Which of 9 point defects in crystals that contain silicon has a substitution energy of 2.831 eV, within 0.100 eV? The substitution energy is calculated for one candidate at a time, with PET-OMat-S in UPET.

The following table lists the candidates together with their change in volume per atom, taken from earlier calculations.

| candidate | crystal structure | defect | change in volume (%) |
|---|---|---|---|
| Hf5Si3 | P6_3/mcm | Ge-doped, cell of 48 atoms | 0.180 |
| NiSi2 | fluorite | As-doped, cell of 24 atoms | 2.006 |
| TiFe4Si3 | P4/mmm | Sn-doped, cell of 32 atoms | 2.804 |
| Si5Ge6Pb | P3m1 | Sb-doped, cell of 36 atoms | 1.589 |
| Mg2SiSnO6 | R3 | Al-doped, cell of 40 atoms | 1.653 |
| Si11Ge | P3m1 | Co-doped, cell of 36 atoms | -0.741 |
| Si7Ge | Pm | P-doped, cell of 32 atoms | -0.574 |
| SiC | zinc blende | As-doped, cell of 54 atoms | 2.744 |
| Mo5SiB2 | I4/mcm | Zn-doped, cell of 32 atoms | 0.372 |

Earlier results for point defects in crystals that contain silicon show that those with a larger change in volume per atom mostly have a higher substitution energy. This was used to guide the choice of candidates. The calculation for the first candidate, Zn-doped Mo5SiB2, yields 1.573 eV. A crystal with a larger change in volume per atom is required, as the last value is too low. Al-doped Mg2SiSnO6, whose change in volume per atom is 1.653 %, yields 0.651 eV. Against expectation, Al-doped Mg2SiSnO6 gives a value further from the target. The change in volume per atom thus does not account for everything, and further candidates are calculated. With the result too low, Sn-doped TiFe4Si3 is taken next, as its change in volume per atom of 2.804 % is larger. It gives 2.821 eV. The target of 2.831 eV is matched within the tolerance by this crystal, and the search was closed after three runs.